## The effective hole mass of TiSi3O8 (Immm) as a function of share of Si replaced by Hf: locating a target value

We look for the share of Si replaced by Hf that brings the effective hole mass of TiSi3O8 (Immm) to 1.699 mₑ, allowing a tolerance of 0.020 mₑ. The calculations use PBE in CP2K. Note for reference: the atomic positions and cells were relaxed with PBEsol before these calculations were run. Calculations are available only at 0, 33.3, 66.7 and 100 %, so the answer has to be one of these settings.

Starting at 100 %, we find 1.913 mₑ. Starting from the end of the range gave a value that was too high. That leaves settings on one side only. With 33.3 % the result is 1.688 mₑ. The result is therefore acceptable and no further runs are needed.